Using VASP 6.6.1 with PBE+D3(BJ), runs for MoSeS (P6_3mc) at different values of biaxial strain in the (0001) plane are made until the electronic permittivity comes within 0.030 of 14.011. Of all possible settings, only 0, +0.75, +1.5 and +2.25 % can be used in a run.

The search starts at +0.75 %, which gives 13.808. This falls short of the target, but a single result does not fix the direction, so the second calculation is placed at 0 %. It comes out at 13.725. From the last two runs, a linear estimate gives roughly +2.58 %. The closest setting that can be run is +2.25 %, and it yields 14.066. The target lies between the results at +0.75 % and +2.25 %, so the next run is at +1.5 %, between the two. It gives 13.922. Neither +1.5 % nor +2.25 % comes within tolerance of the target, although the two neighbours bracket 14.011. Of the two, +2.25 % is closer, at 14.066. By linear interpolation the target would sit at about +1.96 %.

The table below collects every run so far, in order of execution.

| strain (%) | electronic relative permittivity |
|---|---|
| 0.75 | 13.808 |
| 0 | 13.725 |
| 2.25 | 14.066 |
| 1.5 | 13.922 |